You wanted to know which of the 12 crystals that contain tin has an elastic constant C13 of 46 GPa, within 2 GPa. Since the elastic constant C13 has to be calculated for one candidate at a time, I ran them one after another with AM05 in SIESTA 5.4.2. The following table gives the mean nearest-neighbour distance of all the candidates, as found in earlier calculations.

\begin{tabular}{lrr}
\hline
candidate & structure & mean nearest-neighbour distance (Å) \\
\hline
TiSnO3 & P4mm & 1.962 \\
GeSn2S3 & P-3m1 & 2.805 \\
MgSnN2 & R3m & 2.065 \\
CaSnO3 & R-3 & 2.128 \\
MgSn2As2 & R-3m & 2.793 \\
Ba2ZrSnO6 & P4/mmm & 2.257 \\
BaSnO3 & R-3 & 2.205 \\
Sn5Te4S & I4/mmm & 3.043 \\
MgSn2Bi2 & R-3m & 3.070 \\
SnO2 & rutile & 2.093 \\
SnClF & P4/nmm & 2.675 \\
Si3Sn & P-4m2 & 2.444 \\
\hline
\end{tabular}

For crystals that contain tin, earlier results show the mean nearest-neighbour distance and elastic constant C13 mostly move in opposite directions: where the mean nearest-neighbour distance is larger, the elastic constant C13 is mostly lower. That guided the choice.

For MgSn2Bi2, the first one I calculated, the result was 34 GPa.

Since the result was below the target, I moved to GeSn2S3, with a smaller mean nearest-neighbour distance of 2.805 Å, and got 47 GPa.

This is therefore the crystal the search was meant to find, reached after two runs.